Adjusting the biaxial strain in the (0001) plane to obtain the required Sommerfeld coefficient in CoAg (R-3m)

This section determines, by PBEsol+DMFT calculations in w2dynamics 1.1.5 on the bands of Quantum ESPRESSO 7.5, the biaxial strain in the (0001) plane that brings the Sommerfeld coefficient of CoAg (R-3m) to 43.750 mJ/(K²·mol of atoms) with a tolerance of 0.300 mJ/(K²·mol of atoms). Prior to these calculations, all structures had been relaxed using PBEsol. The calculations assume a paramagnet at 600 K. It should be borne in mind that the workflow permits runs at -0.8, 0, +0.8 and +1.6 % alone.

At 0 %, the starting point, the result is 46.802 mJ/(K²·mol of atoms).

That is too high, but which way to go is not yet known from one run. A trial at -0.8 % gives 43.544 mJ/(K²·mol of atoms). This is within tolerance of the target, so the search ends here.